For Fe7Ni (P4/mmm), we look for the shear strain between [110] and [001] that brings the mean nearest-neighbour distance to 2.413 Å, within 0.003 Å. Each setting is calculated with EAM, using LAMMPS. Possible runs are restricted to the settings 0, +1.5, +3 and +4.5 %.

Run 1 is at 0 %. It gives 2.456 Å. First run: extreme setting, value too high. Only the settings on one side remain, so +1.5 % comes next. Result: 2.439 Å. The last step went the right way but not far enough, so the next run is at +3 %, further on. It gives 2.423 Å. From the last two results, a straight line meets the target at roughly +3.9 %. The run at +4.5 %, the closest available, gives 2.407 Å. Since +3 % and +4.5 % are adjacent settings and the target 2.413 Å lies between their results, the search cannot go further. Neither result is within the tolerance. The closer is +4.5 %, giving 2.407 Å. A linear estimate between the two places the target at roughly +3.9 %.